# Picking one of the crystals that contain gallium by its minimum direct gap

Which of 11 crystals that contain gallium has a minimum direct gap of 1.11 eV, within 0.04 eV? To find out, we calculate the minimum direct gap for one candidate after another with PBE+D3 in GPAW. The mean atomic mass is already known for every candidate and is listed below.

```
candidate   structure  mean atomic mass (u)
Ga3InP4         P-43m                    56
Ga2SeS          P-3m1                    63
AlGa2As3         P3m1                    65
AlGa2InP4       P-4m2                    51
Ga3As2P          Imm2                    65
AlGaTe2          P3m1                    88
GaP          wurtzite                    50
AlGa2InAs4      P-4m2                    73
GaInSeS          P3m1                    74
GaInN2          P-4m2                    53
GaInS2          P-6m2                    62
```

Among crystals that contain gallium, a higher mean atomic mass has mostly gone together with a smaller minimum direct gap in earlier results. We use this to choose the next candidate.

The first candidate is AlGa2As3, and its minimum direct gap comes out as 0.65 eV. Below target. The next choice is AlGa2InP4, with a lower mean atomic mass of 51 u. Its result is 1.37 eV. From a straight line through the previous two points, the target should correspond to a mean atomic mass near 56 u. Ga3InP4, with 56 u, is the closest candidate left and comes out at 1.13 eV. This crystal therefore fulfils the search, which ends after three runs.